# Biaxial strain in the (0001) plane needed for a given volume per atom in SrMgSe2 (R-3m)

Calculations with PBEsol, run in VASP, were used to find the biaxial strain in the (0001) plane that brings the volume per atom of SrMgSe2 (R-3m) to 25.00 Å³, allowing a deviation of 0.05 Å³. For this question the available runs cover -1.5, -0.75, 0, +0.75 and +1.5 % only.

The search begins at 0 %, where the result is 24.76 Å³. The value so far is too low, and since stretching a crystal usually gives it more volume, the next setting to try is +1.5 %, which gives 25.22 Å³.

A linear estimate from the last two results puts the target near +0.78 %, so the next run is at +0.75 %, the closest setting available, and gives 24.99 Å³. The value is close enough to the target of 25.00 Å³, which ends the search after three runs.